## Screening oxygen interstitials in crystals that contain gallium for a specified defect formation energy

Among 14 oxygen interstitials in crystals that contain gallium, we seek a defect formation energy of -3.829 eV, allowing a deviation of 0.200 eV. Calculations with MACE-MPA-0 in MACE proceed one candidate at a time.

The starting point is the maximum shift of a host atom of each candidate, which earlier calculations supply as follows.

| candidate | crystal structure | defect | max. shift of a host atom (Å) |
|---|---|---|---|
| Al5GaN6 | P3m1 | O interstitial, cell of 49 atoms | 0.54 |
| ScGaN2 | R-3m | O interstitial, cell of 29 atoms | 0.68 |
| GaBi | zinc blende | O interstitial, cell of 33 atoms | 0.74 |
| Al2Ga3As4P | R3m | O interstitial, cell of 31 atoms | 0.50 |
| GaAl3N4 | R-3m | O interstitial, cell of 33 atoms | 0.69 |
| GaCu2BSe4 | I-4 | O interstitial, cell of 33 atoms | 0.81 |
| LaGa2 | Cmmm | O interstitial, −2.4% biaxial strain in the (11-20) plane, cell of 25 atoms | 0.47 |
| GaAlN2 | P3m1 | O interstitial, cell of 49 atoms | 0.52 |
| Al2GaInN4 | Pm | O interstitial, cell of 33 atoms | 0.58 |
| Ga2InAs2N | P3m1 | O interstitial, cell of 25 atoms | 0.54 |
| Ga3AlN4 | Pm | O interstitial, cell of 33 atoms | 0.60 |
| MgGa2O4 | spinel | O interstitial, cell of 29 atoms | 0.87 |
| Ga2InP3 | I-4m2 | O interstitial, cell of 31 atoms | 0.51 |
| YGa3Pt | I-4m2 | O interstitial, cell of 26 atoms | 0.25 |

The choice of candidates draws on earlier results for oxygen interstitials in crystals that contain gallium: within this group, a higher defect formation energy mostly accompanies a larger maximum shift of a host atom.

We begin with the O interstitial in MgGa2O4, which gives 1.872 eV. This result is too high, so we turn to a crystal with a smaller maximum shift of a host atom: the O interstitial in Al2Ga3As4P, whose maximum shift of a host atom is 0.50 Å. It gives -2.355 eV. We are above the target and move to the O interstitial in LaGa2, whose maximum shift of a host atom of 0.47 Å is smaller. This gives -3.870 eV. Here the result agrees with the target of -3.829 eV, which identifies this crystal as the one sought.